We want the lattice parameter c of ZrHf3O8 (R-3m) at 34.5840 Å, within 0.0400 Å, and need the pressure that gets us there. Method: MACE-MPA-0+D3(BJ), program: MACE. The available settings are limited to 0, 5, 10 and 15 GPa, and the answer must be sought among these.

At 0 GPa the first run comes out at 35.0902 Å. With the value too high and knowing that pressure usually shortens the lattice parameters, we step over to 10 GPa. That run gives 34.6730 Å. That moved toward the target but fell short, so a run further on at 15 GPa gives 34.4899 Å. So the available settings skip over the target: 10 GPa and 15 GPa are adjacent, their results straddle 34.5840 Å, and both are outside the tolerance. Closest is 10 GPa at 34.6730 Å. Linear interpolation between them suggests about 12.4 GPa.